## On the share of C replaced by Si at which Nb2CO (Imm2) attains a set mean nearest-neighbour distance

At which share of C replaced by Si does the mean nearest-neighbour distance of Nb2CO (Imm2) come to 2.2633 Å, within 0.0050 Å? Calculations with PBEsol, run in the unnamed plane-wave code, are used to answer this. Runs are restricted to the settings 0, 33.3, 66.7 and 100 %.

A first run at 33.3 % gives 2.2372 Å. The result falls short of the target. To learn the direction, a second run is made at 0 %. It gives 2.2292 Å. Since the last step led away from the target, the search turns back. At 100 %, the result is 2.3292 Å.

The results at 33.3 % and 100 % bracket the target. At 66.7 %, in between, 2.2641 Å is obtained. The target is met at 66.7 %, with 2.2641 Å, after four runs. Exactly 2.2633 Å would be expected at about 65.7 %, interpolating between runs.